The question is which of 15 crystals of four elements reaches a volume per atom of 12.2 Å³, give or take 0.7 Å³. Each candidate gets its own r2SCAN+rVV10 calculation in the unnamed plane-wave code. We start from the mean atomic mass of each candidate, which is already known:

| candidate | structure | mean atomic mass (u) |
|---|---|---|
| LiBiBr2Cl2 | Cmmm | 74.44 |
| Cs2Pb2I3Cl3 | P-4m2 | 116.73 |
| Sr2ZrPbO6 | P4mm | 56.97 |
| Ca2TaBiO6 | Pmm2 | 56.61 |
| Y4NiPt3Sb4 | P-43m | 123.88 |
| Ti3SnPb2O9 | P-3m1 | 54.71 |
| BaSrTi2O6 | P4mm | 41.67 |
| Ba2LaNbO6 | C2/m | 60.25 |
| ZnPdRuPb | P4mm | 120.02 |
| Ba2TiSnO6 | Fm-3m | 53.72 |
| HfWTe2Se2 | P3m1 | 129.25 |
| WMo3Te6Se2 | P3m1 | 116.27 |
| ZrNiSi2Ge2 | C2 | 58.56 |
| Pt4SeS3O4 | P3m1 | 84.96 |
| Y2Bi2PCl | P3m1 | 110.37 |

For crystals of four elements, a higher mean atomic mass has mostly gone with a larger volume per atom in earlier results, so that's a useful guide here. The first candidate is Sr2ZrPbO6, which gives 14.6 Å³. Too high. Next is Ba2TiSnO6, whose mean atomic mass is lower at 53.72 u, and it gives 13.3 Å³. The value being too high, the search turns to BaSrTi2O6, which has a lower mean atomic mass (41.67 u). Its calculated value is 12.3 Å³. That's within the tolerance of the target, so we have found our crystal.